Question: which strain along [100] under uniaxial stress gives La2MgTiO6 (P2_1/c) a band gap of 3.252 eV, to within 0.007 eV? Runs with CP2K at the PBE level settle it. We can run at 0, +1, +2 and +3 % and at no other setting.

The first run, at 0 %, gives 3.301 eV. Since the first run was already at an end of the range and came out too high, all remaining settings lie on one side. +2 % is next and gives 3.207 eV. A straight line through the last two runs reaches the target near +1.0 %. The nearest available setting, +1 %, gives 3.255 eV. This lies close enough to the target of 3.252 eV, and the search is complete after three runs.